## A target band gap among crystals that contain tellurium

Among 15 crystals that contain tellurium, the task is to identify a crystal whose band gap equals 1.439 eV within 0.090 eV. Each candidate in turn is calculated with HSE06 in VASP. The crystal structures were not relaxed with the method used for the properties but, in a preceding step, with PBEsol.

The known values of the mean atomic mass for the candidates are collected in the following table.

<table>
<tr><th>candidate</th><th>structure</th><th>mean atomic mass (u)</th></tr>
<tr><td>MgZnHg3Te5</td><td>Imm2</td><td>132.9</td></tr>
<tr><td>GaCuTeSe</td><td>Cc</td><td>85.0</td></tr>
<tr><td>MgCd4Te3Se2</td><td>I-4m2</td><td>101.5</td></tr>
<tr><td>Cd4Te2SeS</td><td>Amm2</td><td>102.0</td></tr>
<tr><td>Hg3Te2Se</td><td>P3m1</td><td>156.0</td></tr>
<tr><td>Mg2ZnPbTe4</td><td>Cm</td><td>103.9</td></tr>
<tr><td>Na2HgSiTeSe3</td><td>Cm</td><td>79.9</td></tr>
<tr><td>Hg3Pb2Te4Se</td><td>Imm2</td><td>160.6</td></tr>
<tr><td>MnCdTe2</td><td>Cm</td><td>105.6</td></tr>
<tr><td>MgCdTeSe</td><td>I2_12_12_1</td><td>85.8</td></tr>
<tr><td>In3AuP2Te2</td><td>P-4m2</td><td>107.3</td></tr>
<tr><td>Ge3Bi2Te3Se3</td><td>C2/m</td><td>114.1</td></tr>
<tr><td>CdTe</td><td>NiAs type</td><td>120.0</td></tr>
<tr><td>Zn3Te2Se</td><td>I-4m2</td><td>88.4</td></tr>
<tr><td>ZnCd2Te3</td><td>P3m1</td><td>112.2</td></tr>
</table>

The choice was guided by a trend seen in earlier results for crystals that contain tellurium, namely that a higher mean atomic mass mostly comes with a smaller band gap.

The first calculation is made for GaCuTeSe and gives 1.296 eV. Since the result lies below the target, the next candidate should have a lower mean atomic mass. This is Na2HgSiTeSe3, with 79.9 u, and its calculation gives 1.416 eV. Since this lies within the tolerance, the crystal in question is the one sought, and the search stops after two runs.